We look for the shear strain between [0001] and [11-20] at which the mean nearest-neighbour distance of ZrMoN2 (R-3m) reaches 2.187 Å, within 0.003 Å, and answer this with PBE calculations in VASP 6.6.1. We restrict the search to 0, +2.25, +4.5 and +6.75 %, since the setup allows runs at these settings only.

The first run, at +6.75 %, gives 2.164 Å.

At the outermost setting the first run gives a value that is too low. The remaining candidates all lie on one side, and the next run, with +2.25 %, gives 2.207 Å.

A straight line through the last two runs reaches the target at about +4.3 %. The nearest available setting is +4.5 %, and it gives 2.186 Å.

This is within the tolerance, so the search ends.

The table below lists all runs described above, in the order in which we made them.

```
strain (%)	mean nearest-neighbour distance (Å)
6.75	2.164
2.25	2.207
4.5	2.186
```